The search looks among 9 crystals of space group R3c for one with a transverse speed of sound of 0.898 km/s, to within 0.200 km/s. Candidates are calculated one after the other with PBEsol in VASP. The candidates and their volume per atom, as found in earlier calculations, are as follows.

| candidate | volume per atom (Å³) |
|---|---|
| NaBiO3 | 13.348 |
| AlBiO3 | 10.997 |
| ZnSiO3 | 8.439 |
| Au3AsS3 | 20.596 |
| Au3PS3 | 20.345 |
| CsGeF3 | 20.863 |
| ScAlO3 | 9.752 |
| NaNbO3 | 11.921 |
| YInO3 | 13.513 |

For crystals of space group R3c, earlier results suggest that the transverse speed of sound is mostly lower where the volume per atom is larger. The choice of candidates follows this trend.

The first candidate is YInO3, with a transverse speed of sound of 3.034 km/s. To bring the value down, a crystal with a larger volume per atom is chosen: Au3PS3, at 20.345 Å³. It gives 0.978 km/s. With this result the target is met, and the search among the crystals is complete.